### Screening crystals of four elements by volume per atom

Here we search 12 crystals of four elements for a volume per atom of 20.848 Å³, to within 0.600 Å³. Each candidate is calculated in turn with r2SCAN+rVV10, using VASP.

The mean atomic mass of each candidate is already known and is listed below.

```
candidate    structure  mean atomic mass (u)
Ta3V2CrC6          P-6                 64.07
AlBSbAs           Pmm2                 58.62
ReW2MoTe8         Pmm2                139.22
TiNiIr2Si4          Pm                 75.42
Ni2Bi2Se3S3         R3                 86.84
NbMoSe3S          P3m1                 76.30
YSc2AlN4          P2/m                 32.73
Hg3Bi2S2Cl8       C2/m                 91.16
Sn4Te2Se3O3         Pm                 84.58
InCoAgAu         I-4m2                119.65
Ga3B5P2N6         P3m1                 25.58
Al3B3P2N4         P3m1                 19.28
```

In earlier results for crystals of four elements, a larger volume per atom mostly came with a higher mean atomic mass, so the mean atomic mass serves as a guide.

First up is Sn4Te2Se3O3, which gives 23.982 Å³.

Above target. Next is Ta3V2CrC6, chosen for its lower mean atomic mass (64.07 u), and it gives 10.829 Å³.

A linear estimate from the last two results points to a mean atomic mass of about 79.69 u. The closest remaining candidate is NbMoSe3S (76.30 u), which gives 20.785 Å³.

After three runs, the answer is NbMoSe3S, whose result of 20.785 Å³ meets the target of 20.848 Å³.